**Choosing a crystal with a set maximum zone-centre phonon frequency without LO shift from a group of crystals of space group P3m1 that contain sulfur**

I wanted to find out which of 11 crystals of space group P3m1 that contain sulfur had a maximum zone-centre phonon frequency without LO shift of 354 cm⁻¹, within 6 cm⁻¹. The candidates were calculated one at a time with PBEsol in GPAW 26.7.0.

The table below lists the bulk modulus of each candidate, taken from earlier calculations.

```
candidate   bulk modulus (GPa)
Zn4TeS3                   68.9
GeSn2Te2S                 44.0
Mg2Hg2SeS3                55.8
Cd6TeSe3S2                52.8
MgZnHgS3                  63.6
Zn3BeS4                   82.1
Zn6TeSe3S2                65.7
Hg2TeS                    47.8
Zn2HgTeS2                 58.0
CdHgSeS                   55.0
HgPb2TeS2                 27.8
```

The choice was guided by earlier results for crystals of space group P3m1 that contain sulfur, in which a higher bulk modulus was mostly found together with a higher maximum zone-centre phonon frequency without LO shift.

The first calculation was for GeSn2Te2S, and the result was 195 cm⁻¹. To bring the value up, a candidate with a higher bulk modulus was needed. The choice was Zn4TeS3, at 68.9 GPa, and its result was 336 cm⁻¹. This was too low, so a crystal with a higher bulk modulus was chosen next: Zn3BeS4, whose bulk modulus was 82.1 GPa. It gave 581 cm⁻¹. After three runs, the search ended without a match. Based on the results so far and the rule that guided the search, the wanted crystal should have had a bulk modulus between 68.9 GPa and 82.1 GPa, but none of the untried candidates fell in that range. The closest result was that of Zn4TeS3, at 336 cm⁻¹.